At which strain along [0001] under uniaxial stress does the volume per atom of Lu2In3Co (P6_3/mmc) reach 21.699 Å³, within 0.020 Å³? Calculations with MACE-MPA-0 in MACE answer this. The possible settings are -1.2, 0, +1.2 and +2.4 %, and no others.

A first calculation at 0 % yields 21.574 Å³.

+2.4 % is run next, because the value is too low and stretching a crystal usually gives it more volume. It gives 21.817 Å³.

From a straight line through the last two runs, the estimate is +1.2 %. The run at +1.2 %, nearest to it, gives 21.694 Å³.

The result is within tolerance, which ends the search after three runs.